In search of the right strain along [001] under uniaxial stress: the transverse strain of Sr2NbAlO6 (P4/mmm)

Calculations with PBEsol, performed in Quantum ESPRESSO 7.5, are used to locate the strain along [001] under uniaxial stress at which Sr2NbAlO6 (P4/mmm) has a transverse strain of 0.45 %, within 0.04 %. Calculations are available only at the following settings: -2, -1, +1 and +2 %.

The search begins at +1 %, where the result is -0.21 %. It is well established that a crystal that is stretched in one direction usually shrinks across it. As the current result was too low, the setting -1 % was the sensible next choice, and it returned 0.22 %. Drawing a straight line through the last two points places the target near -2.1 %. The run is made at -2 %, the nearest possible setting, and returns 0.45 %. The value is acceptably close to 0.45 %, and no further runs are required.